Among 13 crystals of space group P3m1, we seek one with a maximum zone-centre phonon frequency without LO shift of 645 cm⁻¹ ± 20 cm⁻¹, computing candidates in turn with SevenNet-l3i5 using SevenNet. The mean atomic mass, already known, is listed for each candidate:

| candidate | mean atomic mass (u) |
|---|---|
| TiTa3Al2C2 | 84 |
| HfTa3C2N2 | 97 |
| SrZn2CO | 49 |
| Be2Hg2SeS3 | 74 |
| Y2GaN3 | 48 |
| MgZnGe2O4 | 37 |
| LaY2AlO6 | 44 |
| B3AsPN | 25 |
| CrW3MoN5 | 77 |
| CdZnS2 | 60 |
| InAuPdSn | 134 |
| MnZnTeO | 66 |
| MgZnCdTe3 | 97 |

The choice is guided by earlier results for crystals of space group P3m1: those with a higher mean atomic mass mostly have a lower maximum zone-centre phonon frequency without LO shift.

For CrW3MoN5, the first candidate, the maximum zone-centre phonon frequency without LO shift is 600 cm⁻¹. Since the value lies below the target, we turn to MnZnTeO, whose mean atomic mass is lower at 66 u. It gives 468 cm⁻¹. Against the rule of thumb, the value for MnZnTeO moved away from the target. The mean atomic mass is therefore only a partial guide, and the search proceeds. Since the value lies below the target, we turn to LaY2AlO6, whose mean atomic mass is lower at 44 u. It gives 655 cm⁻¹. This crystal fulfils the requirement, and the search is complete after three runs.